### Search over strain along [110] under uniaxial stress for a target transverse strain in FeN (zinc blende)

We looked for the strain along [110] under uniaxial stress at which FeN (zinc blende) has a transverse strain of -0.5 %, to within 0.1 %, using PBE in VASP. Runs were only possible at -1.6, -0.8, +0.8 and +1.6 %.

We started at -0.8 %, which gave 0.3 %.

Because a crystal that is stretched in one direction usually shrinks across it and the last result was too high, the next setting followed directly: +1.6 %. Its run gave -0.6 %. That result met the target of -0.5 %, and no further runs were made.